### Screening of crystals that contain phosphorus for a target minimum direct gap

Which of 11 crystals that contain phosphorus has a minimum direct gap of 2.502 eV, within 0.070 eV, is determined by calculating the minimum direct gap for one candidate at a time with r2SCAN0 in VASP. Before these calculations, the structures were relaxed with PBEsol.

The mean atomic mass is already known for each candidate and is listed below.

| candidate | structure | mean atomic mass (u) |
|---|---|---|
| In6SbAs2P3 | P-4m2 | 88 |
| AlInP2 | P-4m2 | 51 |
| AlIn4BP6 | P3m1 | 57 |
| B6Sb2AsP3 | Pm | 40 |
| AlBP2 | P-4m2 | 25 |
| B3SbAsP | P3m1 | 43 |
| Rb2Ti2Cu2PN3 | Fmm2 | 47 |
| Rb2Ti2Au2PN3 | Fmm2 | 73 |
| Al3AsP2 | P3m1 | 36 |
| Ga3As2P | Imm2 | 65 |
| Rb2Ti2Ag2PN3 | Fmm2 | 56 |

The choice is guided by earlier results for crystals that contain phosphorus, in which a higher mean atomic mass mostly came with a smaller minimum direct gap. The first candidate is B3SbAsP, with a calculated minimum direct gap of 3.091 eV. With the result too high, AlIn4BP6 is calculated next, as its mean atomic mass of 57 u is higher. The value obtained is 0.972 eV. A straight-line estimate through the last two results gives a mean atomic mass of about 47 u. The nearest remaining candidate, Rb2Ti2Cu2PN3 at 47 u, yields 2.505 eV. The crystal sought is thereby found, and no further candidates are examined.